At which biaxial strain in the (010) plane does the minimum direct gap of Ga3In2AsP4 (Imm2) come to 0.721 eV, within 0.009 eV? I settle this with PBE calculations in Quantum ESPRESSO. My calculations are restricted to the settings -1.6, -0.8, 0, +0.8 and +1.6 %, so I cannot evaluate any value in between.

My first calculation is at +1.6 %, with a result of 0.369 eV. The first run, at the extreme end of the available settings, gave a result that was too low, so only the settings on one side of it remain. I continue with 0 %, which gives 0.635 eV. I estimate the target at about -0.52 % with a straight line through the previous two runs. Running at -0.8 %, the nearest setting, I obtain 0.702 eV. Moving in the same direction, I run next at -1.6 % and obtain 0.725 eV. That meets the target of 0.721 eV within the tolerance, and the search ends after four runs.